The task is to bring the lattice parameter c of La2ScFeO6 (P4/mmm) to 7.61 Å, within 0.01 Å, by changing the pressure. Each run is a PBEsol calculation in the unnamed plane-wave code. The available settings are 0, 5, 10 and 20 GPa. Runs at any other setting are not possible.

Our first calculation is at 0 GPa. It yields 7.74 Å. The last run gives a value that is too high. The next setting follows from the fact that pressure usually shortens the lattice parameters. It is 10 GPa, and it gives 7.61 Å. It is within the tolerance. So two runs were enough to reach the target.